Identifying a crystal with a given minimum direct gap among crystals that contain calcium

We search 9 crystals that contain calcium for one with a minimum direct gap of 3.4 eV to within 0.1 eV. Candidates are calculated one after another using PBE+U in SIESTA 5.4.2. The crystal structures had been relaxed with PBE before these calculations.

Each candidate's mean atomic mass is available beforehand and is shown below.

| candidate | structure | mean atomic mass (u) |
|---|---|---|
| BaCaZr2O6 | P4/mmm | 45.6 |
| Sr2CaZr2O7 | I4mm | 42.5 |
| BaCaTi2O6 | P4/mmm | 36.9 |
| Sr2CaHf2O7 | I4mm | 57.0 |
| Ca2TiSnO6 | Pmm2 | 34.3 |
| BaCaHf2O6 | P4/mmm | 63.0 |
| SrCaTi2O6 | I-42m | 31.9 |
| Ca2TiSnO6 | P4/mmm | 34.3 |
| Sr2CaTi2O7 | I4mm | 35.3 |

Among crystals that contain calcium, a higher mean atomic mass has mostly gone together with a larger minimum direct gap in earlier results, and the choice of candidates is guided by this.

1. Starting with Ca2TiSnO6 (P4/mmm), we obtain a minimum direct gap of 2.9 eV.
2. With the result below the target, we continue with Sr2CaZr2O7, whose mean atomic mass is higher at 42.5 u. It gives 3.4 eV.

This value agrees with the target of 3.4 eV within the tolerance, so this crystal is the one looked for.